### Finding a chosen maximum gap near the Fermi level among point defects in crystals that contain selenium

Which of 14 point defects in crystals that contain selenium has a maximum gap near the Fermi level of 1.298 eV, within 0.060 eV? The maximum gap near the Fermi level is calculated for one candidate at a time. The calculations use r2SCAN in VASP.

The distance to the site's neighbours of every candidate is known from earlier calculations. Here they are.

| candidate | crystal structure | defect | mean distance to neighbours (Å) |
|---|---|---|---|
| Sb4Te3Se3 | – | Ge-doped, sheet, cell of 20 atoms | 2.93 |
| GaAgSe2 | I-42d | 12.5% Pb | 2.79 |
| Mg3Te2Se | C2/m | 25% Cl | 3.00 |
| Na3AsSe3 | R3c | Si-doped, cell of 28 atoms | 2.28 |
| Ba3SrH6Se12N2 | P-6 | S-doped, cell of 24 atoms | 1.65 |
| Bi2SeO2 | I4/mmm | Au-doped, cell of 25 atoms | 2.55 |
| W2Mo2Se3S5 | – | 16.7% I, sheet | 2.90 |
| Ge4Sn3Te6Se | Cm | Ga-doped, cell of 42 atoms | 3.07 |
| CdSe | wurtzite | 25% Be | 2.41 |
| MgZnSe2 | P3m1 | As-doped, cell of 36 atoms | 2.49 |
| Cd5Se2S3 | I-4m2 | 10% Ag | 2.57 |
| BeSe | zinc blende | 3.7% I | 2.52 |
| CrAgSe2 | R3m | Rb-doped, cell of 28 atoms | 3.04 |
| ZrSeS | Imma | Cl-doped, cell of 24 atoms | 2.73 |

The choice is guided by earlier results. In point defects in crystals that contain selenium, the distance to the site's neighbours and the maximum gap near the Fermi level mostly move in opposite directions. A larger distance to the site's neighbours points to a smaller maximum gap near the Fermi level.

1. First comes Cd5Se2S3 with 10% Ag. Its result is 1.066 eV.
2. The value is too low. The next crystal, CdSe with 25% Be, has a smaller distance to the site's neighbours: 2.41 Å. It gives 1.340 eV.

This is the crystal we were looking for.